Among 9 crystals of space group Pmn2_1 that contain oxygen, one with a volume per atom of 13.38 Å³ (tolerance 0.10 Å³) is sought. Candidates are calculated one after the other with MACE-MPA-0 in MACE 0.3.16. To guide the choice, the table below gives the known mean atomic mass of every candidate.

\begin{tabular}{lr}
\hline
candidate & mean atomic mass (u) \\
\hline
Li3AsO4 & 19.97 \\
GeSnO4 & 42.56 \\
CdTeO4 & 50.67 \\
LaSc2AlO6 & 35.18 \\
TaVO5 & 44.56 \\
CdSO4 & 34.74 \\
LaLu2YO6 & 67.38 \\
Sc2TiPbO6 & 44.10 \\
CdSeO4 & 42.56 \\
\hline
\end{tabular}

For crystals of space group Pmn2_1 that contain oxygen, previous results indicate that the volume per atom is mostly larger where the mean atomic mass is higher. This trend is used to choose candidates.

1. A first calculation, for LaSc2AlO6, yields 12.36 Å³.
2. The result lies below the target. We therefore move to a higher mean atomic mass and calculate Sc2TiPbO6 (44.10 u), which yields 12.36 Å³.
3. This is too low, so a crystal with a higher mean atomic mass is next: CdTeO4, whose mean atomic mass is 50.67 u. It gives 15.40 Å³.
4. A straight line through the last two results places the target at a mean atomic mass of about 46.30 u. The closest remaining candidate is TaVO5 (44.56 u), which gives 13.40 Å³.

It matches the target of 13.38 Å³ within the tolerance, and the search stops after four runs.